### Search among crystals of space group Cm for a given minimum direct gap

Which of these 11 crystals of space group Cm reaches a minimum direct gap of 2.02 eV within 0.06 eV? Running them in turn with rev-vdW-DF2 in Quantum ESPRESSO 7.5.

Known from earlier runs: the formation energy of each candidate. See the table.

| candidate | formation energy (eV/atom) |
|---|---|
| Al3GaB2N6 | -0.893 |
| GaBiTeSe2 | -0.340 |
| W3Se2S4 | -0.824 |
| Ga2InSe3 | -0.520 |
| TiPtSe2S2 | -0.827 |
| WMo3Te6Se2 | -0.300 |
| GaB2PN2 | -0.384 |
| Ge2BiSb3S8 | -0.168 |
| GeBiSbSe4 | -0.285 |
| W4Te7S | -0.116 |
| AsP5 | 0.030 |

Among crystals of space group Cm, earlier results link a higher formation energy to a smaller minimum direct gap in most cases. The choice follows this.

Run 1 is GeBiSbSe4. Its minimum direct gap comes out at 0.35 eV. Under target, so lower formation energy next. Candidate Al3GaB2N6, formation energy -0.893 eV/atom. Result: 1.99 eV. Result for Al3GaB2N6 is 1.99 eV, close enough to 2.02 eV. Search ends after two runs.